We ask what biaxial strain in the (001) plane brings the density of Ba2LaNbO6 (C2/m) to 6.12 g/cm³, allowing a deviation of 0.01 g/cm³. The answer is sought through calculations with PBE in SIESTA. It should be kept in mind that the available settings are restricted to -3.6, -2.4, -1.2 and 0 %, and no calculation can be performed between or beyond them.

At 0 %, the starting point, the result is 6.04 g/cm³. It is known that stretching a crystal usually lowers its density. With the current value too low, this fixes the side on which the search must continue, and the run with −2.4 % returned 6.19 g/cm³. Drawing a straight line through the last two points, one expects the target near −1.3 %. The run at −1.2 %, the nearest setting to this, yields 6.12 g/cm³. That is close enough to 6.12 g/cm³, so no further run is needed.